## Finding the biaxial strain in the (0001) plane that gives WMoS4 (P-6m2) a chosen density

The aim is to find the biaxial strain in the (0001) plane at which WMoS4 (P-6m2) has a density of 6.339 g/cm³, within 0.020 g/cm³. The runs were made with PET-OMat-S+D3(BJ) in UPET 0.3.1. Only the settings -2, -1, 0, +1 and +2 % are available for runs.

Starting at 0 %, the calculation gives 6.431 g/cm³.

It is known that stretching a crystal usually lowers its density. As the value obtained so far is too high, the search moves to +2 %, and the result there is 6.235 g/cm³.

A straight line through the last two runs reaches the target at about +0.9 %. The nearest available setting is +1 %, which gives 6.330 g/cm³.

This meets the target of 6.339 g/cm³ within the tolerance, and no further runs are needed.